Among 9 crystals of two elements, I looked for one with a cohesive energy of 3.511 eV/atom (within 0.100 eV/atom), calculating candidates one by one with PBEsol in VASP. The geometries used here come from an earlier relaxation with r2SCAN. For guidance, the table gives the known mean atomic mass of every candidate.

\begin{tabular}{lrr}
\hline
candidate & structure & mean atomic mass (u) \\
\hline
AlSb & zinc blende & 74.37 \\
AlN & rock salt & 20.49 \\
SrC2 & C2/m & 37.21 \\
SeO3 & R-3c & 31.74 \\
MgO & wurtzite & 20.15 \\
CaSe & zinc blende & 59.52 \\
BP & wurtzite & 20.89 \\
CaC2 & P4\_2/mnm & 21.37 \\
SiO2 & rutile & 20.03 \\
\hline
\end{tabular}

For crystals of two elements, previous results indicate that the mean atomic mass and the cohesive energy tend to move in opposite directions: where the mean atomic mass is higher, the cohesive energy is mostly lower. This informs the order of candidates.

Starting with SiO2, the result is 6.668 eV/atom.

That is too high, so the next candidate should have a higher mean atomic mass: CaSe, at 59.52 u. It gave 4.287 eV/atom.

A linear estimate from the last two points places the target near a mean atomic mass of 72.39 u. The closest remaining candidate is AlSb, at 74.37 u, which yielded 3.579 eV/atom.

The target is met by AlSb, with 3.579 eV/atom. In total, three runs were needed.